## A prescribed strain normal to the plane for Si2GeSn (P-4m2) and the biaxial strain in the (001) plane required to reach it

The aim is to find the biaxial strain in the (001) plane that brings the strain normal to the plane of Si2GeSn (P-4m2) to 2.32 %, within 0.20 %. This is done by a sequence of calculations with GFN1-xTB in tblite 0.8.0. The settings open to calculation are restricted to -2, -1, +1 and +2 %.

At −1 %, the first run yields 1.16 %. The value obtained so far is too low. Since a crystal that is stretched in a plane usually gets thinner across it, the next run is made at −2 %, which gives 2.34 %. The deviation from the target of 2.32 % is within the tolerance, so the search stops here, after two runs in all.